# Search over strain along [010] under uniaxial stress for a given mean nearest-neighbour distance of ScAlGaInO6 (Cm)

The aim of this series of runs is to find the strain along [010] under uniaxial stress at which the mean nearest-neighbour distance of ScAlGaInO6 (Cm) reaches 1.9301 Å, within 0.0006 Å. Each run is a PBE calculation in CP2K 2026.2. Because runs are possible only at -1.5, 0, +1.5 and +3 %, any setting outside this list lies beyond what the data set can address.

A first calculation at +1.5 % returns 1.9386 Å. The result up to here was too high. Given that stretching a crystal usually moves its atoms apart, the appropriate next setting was -1.5 %, and it gave 1.9297 Å. That result lies close enough to the target of 1.9301 Å, and no further runs were needed. An interpolation between the runs places the setting for exactly 1.9301 Å at about -1.37 %.